For ZnCdSeS (P3m1), the biaxial strain in the (0001) plane that brings the volume per atom to 23.23 Å³ within 0.05 Å³ was sought through calculations with Stillinger-Weber in LAMMPS. Only the values -2.25, -1.5, -0.75 and 0 % can be sampled in the calculations.

The first run, at 0 %, gave 23.60 Å³. The result up to this point was too high. This, together with the fact that stretching a crystal usually gives it more volume, led to −0.75 % being calculated next, and 23.36 Å³ was obtained. A straight line through the last two runs reaches the target at about −1.16 %. The nearest available setting, −1.5 %, gave 23.13 Å³. The search ended without a suitable setting. The target of 23.23 Å³ lies between the results for the neighbouring settings −1.5 % and −0.75 %, but neither is within the tolerance. The closer of the two is −1.5 %, with 23.13 Å³, and a straight line between the two results reaches the target at about −1.17 %.